**Screening crystals that contain sulfur for a given effective hole mass**

The question was which of these 11 crystals that contain sulfur reaches an effective hole mass of 0.252 mₑ, give or take 0.030 mₑ. I worked through them one by one with LDA in GPAW. Before these calculations I had relaxed the crystal structures with r2SCAN+D3(BJ).

The table below lists the minimum direct gap of each candidate, which I took from earlier calculations.

```
candidate   structure  minimum direct gap (eV)
Mo4Se5S3           Cm                     1.39
PtSn2Se5S          Cm                     0.98
W2Se3S           C2/m                     1.35
Ga6Se5S            Cm                     0.85
In3Se2S            Cm                     0.36
Pt2SnSe4S2         C2                     0.70
Sn5Se7S3         P3m1                     0.85
SO2              Aea2                     3.17
HfSeS            P2/m                     0.64
SbSBr            Pnma                     1.67
WSeS            P-3m1                     1.65
```

I chose with one rule in mind: for crystals that contain sulfur, earlier results show the minimum direct gap and the effective hole mass mostly rise together, so a larger minimum direct gap points to a larger effective hole mass.

First up was Pt2SnSe4S2, at 0.632 mₑ. That was too high. I tried In3Se2S next, with a minimum direct gap of 0.36 eV, which is smaller, and found 0.146 mₑ. Joining the last two results with a straight line, I expected the target at a minimum direct gap of roughly 0.43 eV. So I took HfSeS (0.64 eV) and got 0.250 mₑ. So this one fits, and I did not need to look further.